## GaIn3O6 (R3): biaxial strain in the (0001) plane required for a given strain normal to the plane

This search determined the biaxial strain in the (0001) plane at which the strain normal to the plane of GaIn3O6 (R3) equalled 0.7 % within 0.1 %, using PET-OMat-S in UPET. Calculations could be carried out only at -1.5, -0.75, +0.75 and +1.5 %.

The search began at +0.75 %, where the calculation gave -0.8 %. The result up to this point was too low. Because a crystal that is stretched in a plane usually gets thinner across it, the setting was changed to -1.5 %. This gave 1.4 %.

A linear estimate from the last two runs gave about -0.78 %, and the calculation was therefore made at -0.75 %, the nearest setting, yielding 0.7 %. This lay within the tolerance, and no further settings were tried.